The aim is to find the pressure that gives LiZnAs (half-Heusler) a volume per atom of 15.060 Å³, within 0.100 Å³. This is worked out with a series of calculations using PET-MAD-S 1.6+D3(BJ) in UPET 0.3.1. Only 0, 4, 8, 12 and 16 GPa are available as settings for the runs.

To begin with, a run at 0 GPa gives 16.688 Å³. The value so far is too high. Since pressure lowers the volume per atom, the next setting to try is 8 GPa, which gives 15.006 Å³.

That is within the tolerance, so the search ends here after two runs. To hit 15.060 Å³ exactly, interpolation between the runs points to roughly 7.74 GPa.